# Finding the strain along [11-20] under uniaxial stress that gives MoS2 (R3m) a chosen band gap

We want to know at which strain along [11-20] under uniaxial stress the band gap of MoS2 (R3m) comes to 1.596 eV, allowing a deviation of 0.020 eV. Calculations with non-SCC DFTB+LJ in DFTB+ give the answer. The structures used here come from an earlier relaxation with PBE+D3(BJ), not with the method of the present calculations. You may choose only among 0, +0.8, +1.6 and +2.4 %, since no other settings can be run.

The first run, at 0 %, gives 1.790 eV. The first run used a setting at one end of the range, and its value came out too high. Only settings on one side remain, so the next run uses +1.6 %. It gives 1.623 eV. The direction is right and the step too small. The next run, at +2.4 %, gives 1.546 eV. The target 1.596 eV lies between the results for +1.6 % and +2.4 %, which are neighbouring settings, but neither result is within the tolerance. The closest is +1.6 %, with 1.623 eV. A straight line between the two results reaches the target at about +1.88 %.